**Search over strain along [0001] under uniaxial stress for a target volume per atom of LiIO3 (P6_3)**

For LiIO3 (P6_3), I searched for the strain along [0001] under uniaxial stress that brings the volume per atom to 13.07 Å³ ± 0.02 Å³. All runs used PET-OMat-S+D3(BJ) in UPET. Only the settings 0, +1, +2 and +3 % are open to me for calculations.

I started at +2 % and obtained 13.13 Å³.

The last value was too high. Because stretching a crystal usually gives it more volume, I chose 0 % for the next run, and it gave 12.93 Å³.

A straight line through the last two runs reaches the target at about +1.4 %. The nearest available setting is +1 %, which gave 13.03 Å³.

I found no setting that gives 13.07 Å³ within the tolerance. The settings +1 % and +2 % are adjacent, and their results lie on either side of the target without reaching it. Of the two, +1 % comes closest with 13.03 Å³. Interpolating linearly, the target would be reached at about +1.4 %.